To answer at which share of Sr replaced by Ca the mean nearest-neighbour distance of Sr2AsH (P4/mmm) reaches 2.6191 Å within 0.0090 Å, runs with MACE-MPA-0 in MACE 0.3.16 are carried out. Only the settings 0, 25, 50, 75 and 100 % were available for the runs.

A first run is made at 0 % and gives 2.7205 Å. A value that is too high at an end of the range leaves just one direction to go. So the search moves to 50 %. This run gives 2.6193 Å. With 2.6193 Å at 50 %, the target of 2.6191 Å is met, after two runs in total.